The task is to find the strain along [010] under uniaxial stress at which MgZnSi2N4 (Pc) has a band gap of 3.383 eV, within 0.007 eV. The runs use PBEsol in GPAW 26.7.0. The set of possible settings is fixed. It consists of -1.2, 0, +1.2 and +2.4 %.

The first run is at +1.2 %. It gives 3.438 eV.

A second run is needed to find the direction, since the value is too high. At -1.2 % it gives 3.528 eV.

Draw a straight line through the last two results. It meets the target at roughly +2.7 %. Next run: +2.4 %, giving 3.379 eV.

This lies within the tolerance. The search ends.